## Search over pressure for a target band gap in Si7Ge (Pmm2)

The objective was a band gap of 0.484 eV (tolerance 0.004 eV) for Si7Ge (Pmm2), adjusted through the pressure. Runs were done in ABINIT 10.8.3 with PBE. All calculations used structures previously relaxed at the PBEsol level. The available runs covered 0, 1, 2, 3 and 4 GPa, and nothing in between or beyond.

The starting point was 4 GPa. The result was 0.444 eV. The initial setting was at one end of the range, and the result was too low. All remaining candidates lay on one side of it. The next run used 3 GPa and gave 0.464 eV. A linear estimate from the last two results put the target at about 2.0 GPa. The run was made at 2 GPa, the closest setting, and gave 0.483 eV. This satisfied the target value, 0.484 eV, within the tolerance. The search was stopped after three runs.